## Which strain along [110] under uniaxial stress brings Ta2Al (P4_2/mnm) to the wanted volume per atom?

We look for the strain along [110] under uniaxial stress at which the volume per atom of Ta2Al (P4_2/mnm) reaches 17.183 Å³, within 0.007 Å³, and answer this with MACE-MPA-0 calculations in MACE. We restrict the search to -1, -0.5, 0, +0.5 and +1 %, since the setup allows runs at these settings only.

We begin with a run at +0.5 %, which gives 17.201 Å³.

The current value is too high, and stretching a crystal usually gives it more volume. The next run therefore uses 0 % and returns 17.166 Å³.

Neither 0 % nor +0.5 % reaches the tolerance, although 17.183 Å³ lies between their results. The search therefore stops with 0 % as the nearest setting, giving 17.166 Å³, and estimates by a straight line that the target falls at about +0.24 %.